At which pressure does the minimum direct gap of AgPbBrO (P4/nmm) equal 0.91 eV, within 0.02 eV? r2SCAN+rVV10 calculations in the unnamed plane-wave code are used to answer this. Runs are available at 0, 1, 2, 3 and 4 GPa and at no intermediate or further settings.

At 0 GPa, the first calculation gives 0.68 eV.
With the first run at the edge of the range giving too low a value, the search could only move in one direction. 1 GPa was therefore used next and gave 0.72 eV.
The direction was right, but a larger step is needed. At 3 GPa, the result is 0.91 eV.
This meets the target within the tolerance. The search stops here, with three runs made in total.